For Fe2NiRu (P4/mmm), the strain along [001] under uniaxial stress is varied until the Fermi velocity comes to 2.380 ×10⁵ m/s, within 0.010 ×10⁵ m/s. The calculations use r2SCAN in the unnamed plane-wave code. Geometries were taken from a prior relaxation with PBEsol. Calculations are limited to 0, +1, +2 and +3 %.

Run 1, at 0 %: 2.133 ×10⁵ m/s. The value from the first run, taken at a range limit, is under the target. The search continues on the one open side with +2 %, which gives 2.312 ×10⁵ m/s.

A linear estimate from the last two runs puts the target near +2.8 %. The next run is at +3 %, the closest setting available, and gives 2.373 ×10⁵ m/s. This is within the tolerance, and the search ends after three runs.